For AlRu (CsCl type), the strain along [001] under uniaxial stress is sought at which the Fermi velocity equals 5.842 ×10⁵ m/s to within 0.010 ×10⁵ m/s. The runs use r2SCAN+SOC in the unnamed plane-wave code. Calculations can be done at -3.6, -2.4, -1.2 and 0 % and at no other setting.

A first calculation at 0 % yields 5.736 ×10⁵ m/s. A value that is too low at the outermost setting leaves a single direction open. The search therefore continues with −2.4 % and obtains 5.842 ×10⁵ m/s. The result lies close enough to 5.842 ×10⁵ m/s, so the search stops after two runs.